Biaxial strain in the (11-20) plane as a handle on the mean nearest-neighbour distance of TaB2 (P6/mmm)

The task is to find the biaxial strain in the (11-20) plane that brings the mean nearest-neighbour distance of TaB2 (P6/mmm) to 1.9810 Å, within 0.0030 Å, using PBE in CP2K. The runs available to us cover -3, -2, -1 and 0 %, and nothing in between.

The first run, at 0 %, gives 2.0014 Å. With the value too high, and given that stretching a crystal usually moves its atoms apart, the next setting to try is -1 %. It gives 1.9804 Å. Here the result is inside the tolerance, and the search is done after two runs.